Selecting from films with (010) faces by ionisation energy

The aim is to find, among 13 films with (010) faces, a crystal whose ionisation energy is 6.622 eV to within 0.100 eV. Candidates are calculated one after another using HSE06@PBE in GPAW. The geometries were not optimised in these runs but taken from relaxations performed with PBE.

Previous calculations give the following band gaps for the candidates.

| candidate | crystal structure | film | band gap (eV) |
|---|---|---|---|
| Zn2Cd2Hg2Te3Se3(010) | – | 9 Å, Se at the surface | 1.4 |
| In2O3(010) | Pbcn | 8.4 Å | 1.5 |
| BaCl2(010) | Pnma | 9.4 Å | 6.3 |
| ZrO2(010) | P2_1/c | 13.1 Å | 3.5 |
| Al2GaAs2P(010) | Cm | 6.0 Å | 1.0 |
| Si2GeN4(010) | P2_1/m | 4.5 Å | 1.8 |
| Cd4Se3S(010) | Cm | 6.5 Å | 2.5 |
| AlGa2As3(010) | Imm2 | 12.2 Å | 1.6 |
| CaF2(010) | Pnma | 7.3 Å | 8.7 |
| Al3As2P(010) | Imm2 | 18.0 Å | 1.7 |
| AlGaInAs3(010) | Cm | 8.3 Å | 1.8 |
| AlGa3InAs5(010) | Cm | 6.2 Å | 1.0 |
| AlH3(010) | Pnnm | 7.4 Å | 4.1 |

Among films with (010) faces, a larger band gap has in earlier results mostly gone together with a higher ionisation energy. The search makes use of this tendency.

1. The first candidate is CaF2(010), with an ionisation energy of 9.783 eV.
2. Since the value exceeds the target, the next candidate has a smaller band gap. This is ZrO2(010) (3.5 eV), which yields 4.835 eV.
3. Drawing a straight line through the last two points gives a band gap of approximately 5.4 eV. Among the candidates not yet calculated, BaCl2(010) (6.3 eV) is nearest, and it gives 7.856 eV.
4. Being too high, the last result points to a smaller band gap. AlH3(010), with 4.1 eV, is calculated next and gives 7.687 eV.

For the target of 6.622 eV, the band gap should lie between 3.5 eV and 4.1 eV, according to the results obtained and the rule applied throughout the search. No untried candidate falls within that window, and the search therefore ends here without a result. The closest value, 7.687 eV, was found for AlH3(010).